Here the search runs over 11 crystals that contain cobalt: the aim is a formation energy of -0.4506 eV/atom, within 0.0400 eV/atom, and each candidate is calculated on its own with LDA in VASP.

For every candidate, the mean atomic mass is known in advance:

```
candidate    structure  mean atomic mass (u)
VCoS4             Cmmm                  39.7
CoNi2Si6          Cmmm                  38.3
CoNiC2O6           R-3                  23.8
CoPd2Si6          Immm                  48.9
GaCo2CuO4         C2/m                  39.4
LaCo3B           Pm-3m                  65.3
Al8CoNi3        P4/mmm                  37.6
CoIrSiGe        Pmn2_1                  88.0
VCoSe4            Cmmm                  71.0
Mn4CoIr3Si4         Pm                  80.6
TaAlCo6         P4/mmm                  70.2
```

Previous results for crystals that contain cobalt suggest a useful rule: where the mean atomic mass is higher, the formation energy is mostly higher too. The search makes use of this.

The first candidate is CoNi2Si6, with a formation energy of -0.5532 eV/atom. The last result is too low. Going to a higher mean atomic mass means VCoS4, with 39.7 u, and its result is -0.6849 eV/atom. VCoS4 goes the wrong way, which shows that the mean atomic mass alone does not decide the outcome. The search continues. To bring the value up, the next choice has a higher mean atomic mass: LaCo3B, at 65.3 u, giving -0.2404 eV/atom. From the last two results, the linear estimate is a mean atomic mass of about 53.2 u. CoPd2Si6 comes nearest among those not yet tried, with 48.9 u, and gives -0.4173 eV/atom. This crystal is the one the search set out to find.